The pressure at which the lattice parameter c of CrGaFeCu (P4mm) reaches 6.063 Å within 0.020 Å is sought. It is determined by PBE calculations with VASP 6.6.1. Runs are restricted to 0, 4, 8, 12 and 16 GPa, and no other settings can be used.

The calculation at 8 GPa yields 5.962 Å. It is known that pressure usually shortens the lattice parameters. With the current value too low, 4 GPa was therefore chosen next, and 6.074 Å was obtained. This is within the tolerance, and the search ends. Interpolating between the runs, a value of exactly 6.063 Å is expected at about 4.39 GPa.